### Matching a desired ionisation energy across films that contain magnesium

The question here is which of 9 films that contain magnesium has an ionisation energy of 5.950 eV, within 0.080 eV, with the ionisation energy calculated for one candidate at a time at the PBE level in GPAW. Earlier calculations provide the band gap for every candidate, as summarised below.

```
candidate,crystal structure,film,band gap (eV)
KMgSb(100),P4/nmm,9.7 Å,0.973
MgCdTe2(11-20),R3m,13.9 Å,1.677
MgHg2Te2Se(100),I-4m2,6.9 Å,0.877
MgCd2Se3(10-10),P6_3mc,11.3 Å,1.436
MgSiN2(11-20),P3m1,9.3 Å,1.720
MgSnN2(11-20),P3m1,8.6 Å,0.207
MgC2(001),I4/mmm,5.6 Å,3.204
CaMg2BiAs(11-20),–,"10 Å, As at the surface",0.676
Li2MgGe2Sn(11-20),R3m,4.5 Å,0.374
```

For films that contain magnesium, earlier results show that the band gap and the ionisation energy mostly rise together, with a larger band gap usually coinciding with a higher ionisation energy, and the search made use of this.

The search starts with KMgSb(100), for which the calculation gives 3.550 eV.

Since the target is undershot, the next candidate is MgC2(001), whose band gap is larger at 3.204 eV, and it returns 6.821 eV.

As the result exceeds the target, the search turns to a crystal with a smaller band gap, namely MgSiN2(11-20) (1.720 eV), and obtains 4.713 eV.

Taken together, the results obtained so far and the rule that guided the search place the desired crystal at a band gap between 1.720 eV and 3.204 eV, yet none of the untried candidates falls within that window. The closest value came from MgC2(001), at 6.821 eV.